The aim is to find, among 11 crystals that contain cadmium, one with a minimum direct gap of 0.491 eV, give or take 0.040 eV. Candidates are calculated one by one with PBE in VASP 6.6.1.

The mean atomic mass of each candidate is already known and is listed below.

```
candidate   structure  mean atomic mass (u)
ZnCdTeSe         Pmm2                 96.09
Ca3CdF8         Pm-3m                 32.05
Ba3CdP2O       P4/mmm                 86.05
MgCd2SnO4        Amm2                 53.98
K2Cd2I3Cl3      P-4m2                 79.01
Mg3CdS4         Pm-3m                 39.20
CdSn2O3          C2/m                 66.30
MgZn3Cd2O6         R3                 45.10
Ba3V2CdO9       P-3m1                 51.35
ZnCd5Se5S          Cm                 87.86
MgCdSn2O4        Imm2                 54.77
```

Earlier results for crystals that contain cadmium show that those with a higher mean atomic mass mostly have a smaller minimum direct gap, which helps guide the choice.

We start with K2Cd2I3Cl3. Its minimum direct gap comes out at 1.149 eV. That is too high, so a crystal with a higher mean atomic mass is next: Ba3CdP2O, whose mean atomic mass is 86.05 u. It gives 0.639 eV. By a straight line through the two latest points, the target corresponds to a mean atomic mass of about 88.09 u. We pick ZnCd5Se5S, at 87.86 u, and get 0.590 eV. The result is above the target. Moving to a higher mean atomic mass, we try ZnCdTeSe (96.09 u), which gives 0.465 eV. That matches 0.491 eV closely enough, so this crystal is the one.